### Finding the share of Ni replaced by Pt that gives MnFeNi6 (P4/mmm) a chosen lattice parameter a

The task is to find the share of Ni replaced by Pt at which MnFeNi6 (P4/mmm) has a lattice parameter a of 3.5578 Å, to within 0.0200 Å. The calculations use PET-OMat-S in UPET. Only the following settings are available for runs: 0, 33.3, 41.7, 75 and 100 %.

At 100 %, the starting point, the result is 3.9151 Å. The result at the extreme setting exceeds the target, which leaves settings on a single side. Of these, 75 % is the next to run, and it returns 3.8762 Å. We moved in the right direction, but not far enough. The next run, at 41.7 %, gives 3.7148 Å. From a straight line through the last two points we estimate 9.3 %. The closest setting available is 0 %, giving 3.5477 Å. Since this is within the tolerance, the search is finished after four runs.

Here is the full list of runs from this exercise, kept in the order of calculation.

```
share replaced (%),a (Å)
100,3.9151
75,3.8762
41.7,3.7148
0,3.5477
```